Step by step: screening films with (111) faces for their work function

Which of 16 films with (111) faces has a work function of 4.47 eV, within 0.10 eV? We calculate the work function with r2SCAN in VASP 6.6.1, one candidate at a time.

Earlier calculations give the mean nearest-neighbour distance for every candidate, as shown in the following table.

```
candidate      crystal structure    film  mean nearest-neighbour distance (Å)
InAg3(111)            Cu3Au type   9.6 Å                               2.9341
Au(111)                      fcc  11.8 Å                               2.9037
Ni(111)                      fcc  10.2 Å                               2.4461
TiAl3(111)            Cu3Au type   6.8 Å                               2.7390
ThTl3(111)            Cu3Au type   8.2 Å                               3.2791
MgAg3(111)            Cu3Au type   7.1 Å                               2.9057
Ba(111)                      fcc  10.7 Å                               4.4717
SrCa3(111)            Cu3Au type   6.4 Å                               3.8594
Ru2P(111)           antifluorite  12.7 Å                               2.3717
Rb2SbCl6(111)              Fm-3m  11.7 Å                               2.7353
FeCo3(111)            Cu3Au type   8.0 Å                               2.4677
Cd3Ni(111)            Cu3Au type   7.1 Å                               2.7996
CoSi2(111)              fluorite   9.2 Å                               2.2850
HgPt3(111)            Cu3Au type   9.3 Å                               2.7906
TiNi3(111)            Cu3Au type   8.2 Å                               2.4614
LuGa3(111)            Cu3Au type   7.2 Å                               2.8540
```

When we look at earlier results for films with (111) faces, a larger mean nearest-neighbour distance tends to go with a smaller work function. That gives us a sensible way to choose. To begin, we take TiAl3(111), which gives 4.59 eV. The result is above the target. Following the rule of thumb, we move to a larger mean nearest-neighbour distance and choose HgPt3(111) (2.7906 Å), which gives 5.16 eV. The rule of thumb did not hold for HgPt3(111), whose result moved away from the target. Other things besides the mean nearest-neighbour distance play a role, so the search goes on. We are above the target, so we go to ThTl3(111), whose mean nearest-neighbour distance of 3.2791 Å is larger. This gives 3.79 eV. If the mean nearest-neighbour distance and the result were linked by a straight line, the target would sit at about 3.0366 Å. We choose InAg3(111), whose mean nearest-neighbour distance of 2.9341 Å is closest, and get 4.43 eV. This is within the tolerance of the target, so this crystal is the one we were looking for.